In this example, runs with PBE in VASP 6.6.1 are made at different settings of biaxial strain in the (001) plane until the band gap of ZnGeN2 (Pna2_1) lies within 0.01 eV of 1.68 eV. The admissible settings are -2, -1, 0, +1 and +2 %, and no values between them are computed.

A first calculation at -1 % gives 1.71 eV. The value is above the target. Since a single point gives no direction, a second run follows at -2 %. It gives 1.74 eV.

A straight line through the last two runs reaches the target at about 0.0 %. The nearest available setting is 0 %, which gives 1.68 eV. This is within the tolerance, so the search ends.

The following table gives the runs in the sequence in which they were carried out.

| strain (%) | band gap (eV) |
|---|---|
| -1 | 1.71 |
| -2 | 1.74 |
| 0 | 1.68 |